### Memo: electron affinity requirement and candidate selection among films with (11-20) faces that contain fluorine

Target: an electron affinity of 7.9 eV, within 0.2 eV, among 9 films with (11-20) faces that contain fluorine. Each candidate is calculated in turn with r2SCAN in the unnamed plane-wave code.

The table below lists the mean nearest-neighbour distance of each candidate, taken from earlier calculations.

```
candidate	crystal structure	film	mean nearest-neighbour distance (Å)
MnNiF6(11-20)	R-3	4.9 Å	1.789
CaClF(11-20)	P6_3/mmc	9.8 Å	2.427
RbKY2F8(11-20)	–	8 Å, Rb at the surface	2.263
Ca6Pb4S5F10(11-20)	–	10 Å, Pb at the surface	2.380
Ca2SF2(11-20)	–	10 Å, Ca at the surface	2.379
BaNiF6(11-20)	R-3m	11.0 Å	1.899
Li2ClF(11-20)	P3m1	10.7 Å	1.936
KSrCO3F(11-20)	P-6m2	5.2 Å	1.826
Sr4Ca6S5F10(11-20)	–	10 Å, Sr at the surface	2.429
```

Among films with (11-20) faces that contain fluorine, a larger mean nearest-neighbour distance has mostly gone with a smaller electron affinity in earlier results, and the search uses this as a guide.

1. A first calculation for Sr4Ca6S5F10(11-20) returns 0.9 eV.
2. Next, KSrCO3F(11-20), picked for its smaller mean nearest-neighbour distance of 1.826 Å because the last value was too low. It returns 1.3 eV.
3. The value is below target. A smaller mean nearest-neighbour distance should help, so MnNiF6(11-20) (mean nearest-neighbour distance 1.789 Å) was run next and gives 8.0 eV.

That matches the target of 7.9 eV, and the search ends after three runs.